Goal: find which of 13 crystals of space group I-42d has a transverse speed of sound of 1.48 km/s, within 0.09 km/s. The transverse speed of sound is calculated for one candidate at a time with PET-OMAD-S in UPET 0.3.1.

From earlier calculations, mean nearest-neighbour distance for each candidate is as follows.

| candidate | mean nearest-neighbour distance (Å) |
|---|---|
| ZnSiP2 | 2.2781 |
| CuInS2 | 2.3332 |
| CuPN2 | 1.7586 |
| ZnBeS2 | 2.1574 |
| CuSbN2 | 2.0406 |
| LiInS2 | 2.4288 |
| GaAlAs2 | 2.4564 |
| GaAlSb2 | 2.6510 |
| Al2AsP | 2.3937 |
| Mg2TeSe | 2.6327 |
| MgSnAs2 | 2.6164 |
| AgGaS2 | 2.3421 |
| Cd2TeSe | 2.6847 |

For crystals of space group I-42d, earlier calculations found a lower transverse speed of sound mostly where the mean nearest-neighbour distance is larger. The next candidate is picked on that basis. GaAlAs2 is calculated first and gives 2.87 km/s. That is too high, so the next candidate should have a larger mean nearest-neighbour distance: Cd2TeSe, with 2.6847 Å, which gives 1.52 km/s. That matches the target of 1.48 km/s within the tolerance. Search done after two runs.